## Search over biaxial strain in the (001) plane for a chosen strain normal to the plane of Sr2HfTiO6 (I4/m)

The question for this entry: at which biaxial strain in the (001) plane does the strain normal to the plane of Sr2HfTiO6 (I4/m) reach 1.065 %, within 0.200 %? We answer it with PBEsol calculations in VASP. The setup allows runs at -3, -1.5, +1.5 and +3 % and at nothing in between.

Starting point: -3 %, which gives 2.063 %. The current result is too high. It helps to recall that a crystal that is stretched in a plane usually gets thinner across it. Following that, we moved to -1.5 %, with a result of 0.979 %. This is within the tolerance, and the search is complete after two runs. If we interpolate between the runs, the setting for exactly 1.065 % comes out near -1.62 %.